GePbC2 (P3m1), volume per atom. Want 14.819 Å³, within 0.030 Å³. Will scan pressure. LDA calculations in SIESTA. We can compute at 0, 1, 2 and 4 GPa and at no other settings.

Initial setting 0 GPa. Got 14.980 Å³. 1 GPa is next, because pressure lowers the volume per atom and the value so far is too high. It gives 14.822 Å³. Close enough to 14.819 Å³. Search done after two runs.